This search covers 12 crystals that contain aluminium. The target is a formation energy of -0.66 eV/atom, within 0.03 eV/atom. We run PBE in GPAW 26.7.0 for one candidate at a time. The table below shows the mean nearest-neighbour distance for each candidate. These values come from earlier calculations.

| candidate | mean nearest-neighbour distance (Å) |
|---|---|
| La2Al3Fe (R-3m) | 2.9648 |
| LaAl3Au (I4mm) | 2.6942 |
| Al2TlP3 (I-4m2) | 2.4314 |
| ZrAlCuAg (P4mm) | 2.7032 |
| ScAlBi2O6 (R3) | 2.0344 |
| Al3Ga3Sb4As2 (Pm) | 2.5876 |
| NbAl4Mo (F222) | 2.6973 |
| ZrTaAlC3 (C2/m) | 2.2176 |
| Al3PN2 (Cmc2_1) | 1.9984 |
| Al2NiRu (P4mm) | 2.5457 |
| NbMnAlCo (F-43m) | 2.5756 |
| GaAlN2 (P3m1) | 1.9289 |

For crystals that contain aluminium, earlier results show that a larger mean nearest-neighbour distance mostly goes with a higher formation energy. We use this to pick the next candidate. We start with GaAlN2. Its formation energy comes out as -0.86 eV/atom. The result is too low, so we go to a larger mean nearest-neighbour distance. The next candidate is ScAlBi2O6 (mean nearest-neighbour distance 2.0344 Å). We get -2.18 eV/atom. The rule of thumb fails for ScAlBi2O6. Its result moved away from the target. So the mean nearest-neighbour distance alone does not decide it. We go on. Since the result is below the target, we look for a larger mean nearest-neighbour distance. ZrAlCuAg, at 2.7032 Å, gives -0.20 eV/atom. A linear estimate from the last two results gives a mean nearest-neighbour distance of about 2.5478 Å. Among the crystals left, Al2NiRu is nearest, at 2.5457 Å. It gives -0.66 eV/atom. This matches the target of -0.66 eV/atom. The search ends here.